## Searching crystals of three elements for a given volume per atom

In this exercise I search 9 crystals of three elements for a volume per atom of 33.380 Å³, within 0.800 Å³, calculating one candidate at a time with SevenNet-l3i5+D3(BJ) in SevenNet.

I list the known mean atomic mass for each candidate here.

| candidate | structure | mean atomic mass (u) |
|---|---|---|
| BiSb5Te9 | Cm | 131.08 |
| WMoSe4 | P2_1/m | 99.28 |
| CdPdO3 | Cc | 53.37 |
| ZrTiI8 | C2 | 115.43 |
| GaInSb2 | P-4m2 | 107.02 |
| MgZnF4 | Cmmm | 27.61 |
| TiSnO3 | P4mm | 42.91 |
| LaScO3 | P3m1 | 46.37 |
| Cd2AsCl | R3m | 83.80 |

To pick candidates, I rely on what earlier results show for crystals of three elements: those with a higher mean atomic mass mostly have a larger volume per atom.

The first candidate is CdPdO3, and its volume per atom comes out as 13.586 Å³. This is too low, so I take a crystal with a higher mean atomic mass next: ZrTiI8, whose mean atomic mass is 115.43 u. It gives 37.493 Å³. A straight line through the last two results puts the target at a mean atomic mass of about 104.75 u. Of the candidates left, GaInSb2 comes nearest (107.02 u), and it gives 31.491 Å³. After three runs, I have not found the crystal I am looking for. The results so far and the rule that guided the search put its mean atomic mass between 107.02 u and 115.43 u, but none of the candidates I have not yet tried falls in that range. The closest result was for GaInSb2, at 31.491 Å³.